This search identifies, among 13 crystals of three elements, a crystal whose formation energy equals -0.870 eV/atom within 0.090 eV/atom, calculating one candidate at a time (PBEsol, VASP). From earlier calculations, the candidates have the following mean nearest-neighbour distances:

```
candidate,mean nearest-neighbour distance (Å)
In4Ag3Sb (Pm),2.866
V2AsP (Amm2),2.392
AlCN2 (P6_3/mmc),1.467
Zn2TeS (R3m),2.400
MgZnO2 (Pna2_1),1.968
Mn6AlGa (Cmmm),2.535
CaPt3O6 (Cmmm),2.027
ScNi2Si2 (I4/mmm),2.382
CdHg2Te3 (Cm),2.817
Ca2CdSb (Amm2),3.089
NbBiO4 (P-1),1.984
InCoCu (P6_3/mmc),2.526
Cd2SeS (P4/mmm),2.762
```

Among crystals of three elements, a larger mean nearest-neighbour distance has mostly gone with a higher formation energy in earlier results, and this guides the search.

1. We start with MgZnO2, whose formation energy comes out as -2.106 eV/atom.
2. To raise the result, the next candidate has a larger mean nearest-neighbour distance: Cd2SeS at 2.762 Å, yielding -0.485 eV/atom.
3. Joining the last two results by a straight line gives a mean nearest-neighbour distance of about 2.573 Å for the target. Mn6AlGa, with 2.535 Å, is nearest and gives -0.103 eV/atom.
4. The step to Mn6AlGa went the wrong way, showing that the mean nearest-neighbour distance is not all that counts. We continue. To lower the result, the next candidate has a smaller mean nearest-neighbour distance: CaPt3O6 at 2.027 Å, yielding -1.180 eV/atom.
5. The value is too low. ScNi2Si2, with a larger mean nearest-neighbour distance (2.382 Å), gives -0.858 eV/atom.

This is the crystal sought, found after five runs.